This section determines, by calculation with Tersoff in LAMMPS 22 Jul 2025, the biaxial strain in the (111) plane that gives SiC (zinc blende) a mean nearest-neighbour distance of 1.857 Å to within 0.001 Å. At settings other than -1, -0.5, 0, +0.5 and +1 %, no runs could be done.

Starting at 0 %, one obtains 1.871 Å.

The current result is too high, and stretching a crystal usually moves its atoms apart. This fixes the side on which the next setting is chosen. At −1 % the calculation gives 1.857 Å.

Since this value satisfies the tolerance, the search terminates after two runs.